Selecting crystals that contain zirconium by their density: a worked example

This search goes through 11 crystals that contain zirconium to find one with a density of 4.4 g/cm³, within 0.2 g/cm³. Candidates are calculated one by one with RPBE, using VASP 6.6.1.

Below, the candidates are listed together with their mean atomic mass, which is known beforehand.

| candidate | mean atomic mass (u) |
|---|---|
| Zr2Ti3N5 (I4/mmm) | 39.6 |
| ZrSnO3 (cubic perovskite) | 51.6 |
| ZrHfCrN3 (P3m1) | 60.6 |
| Zr2Nb2CN (P4mm) | 65.7 |
| BaSrZr2O6 (Pmm2) | 50.3 |
| ZrTi2VSi2Ge2 (Pmmm) | 54.9 |
| ZrHfN2 (P-6m2) | 74.4 |
| ZrTiSi2 (Pmmn) | 48.8 |
| ZrSi2N4 (I-42d) | 29.1 |
| BaSrZrHfO6 (F-43m) | 59.1 |
| ZrSiO4 (P-3m1) | 30.6 |

Earlier results for crystals that contain zirconium show that those with a higher mean atomic mass mostly have a higher density. This rule guides the choice of the next candidate. First, ZrHfN2 is calculated. The result is a density of 10.2 g/cm³. To lower the result, we choose a lower mean atomic mass. The candidate Zr2Ti3N5 (39.6 u) gives 6.0 g/cm³. The value exceeds the target, so a crystal with a lower mean atomic mass comes next. For ZrSi2N4, with 29.1 u, the result is 4.4 g/cm³. This matches the target of 4.4 g/cm³ within the tolerance, so this crystal is the one we are looking for.